This section determines the pressure at which Si3Ge3N8 (P-6) has a lattice parameter c of 3.00 Å, to within 0.01 Å, using MACE-MPA-0 calculations in MACE. I could run the calculations only at the following settings: 0, 5, 10, 15 and 20 GPa.

My first calculation was made at 10 GPa and gave 2.98 Å. It is known that pressure usually shortens the lattice parameters. Because the current value was too low, this pointed to 0 GPa as the next setting, and the run there gave 3.02 Å.

A linear estimate from the last two results puts the target near 5.0 GPa. I used the closest available setting, 5 GPa, which gave 3.00 Å. Since this value lies within the tolerance, no further runs were needed, and the search took three runs in total.

The table below collects each of these runs in chronological order.

```
pressure (GPa),c (Å)
10,2.98
0,3.02
5,3.00
```